Below, 14 crystals that contain tin are examined one at a time until one has a band gap within 0.1 eV of 2.9 eV. Each band gap is calculated with revPBE in GPAW 26.7.0. All crystal structures were first relaxed with PBE, and the calculations were then done on those structures. The table below gives the mean atomic mass of every candidate, which is known beforehand.

| candidate | mean atomic mass (u) |
|---|---|
| K2SnI6 (P4/mnc) | 106 |
| SnS (Pnma) | 75 |
| CuAg5Sn2 (Pmm2) | 105 |
| Sr2HfSnO6 (I4/m) | 57 |
| TiSnPb2O6 (Fm-3m) | 68 |
| ZnCdSn4O6 (Cm) | 62 |
| Ca3Ti2SnO9 (Cm) | 32 |
| InAgSn (P3m1) | 114 |
| Cd2SnO4 (Imma) | 58 |
| Si3Ge4Sn3 (Cm) | 73 |
| TiSnO4 (Pmn2_1) | 38 |
| Fe6SnAs (P-6m2) | 66 |
| Cs2SnPbI6 (P4/mmm) | 135 |
| SiGeSn2O8 (Pmmm) | 39 |

Among crystals that contain tin, a higher mean atomic mass has mostly gone with a smaller band gap in earlier results. We use this to pick the next candidate.

The first candidate is CuAg5Sn2, whose band gap comes out at 0.0 eV.

Since the value falls short of the target, Ca3Ti2SnO9 was taken next because of its lower mean atomic mass of 32 u. The result is 2.9 eV.

So this is the crystal that was looked for, and no further candidates need to be checked.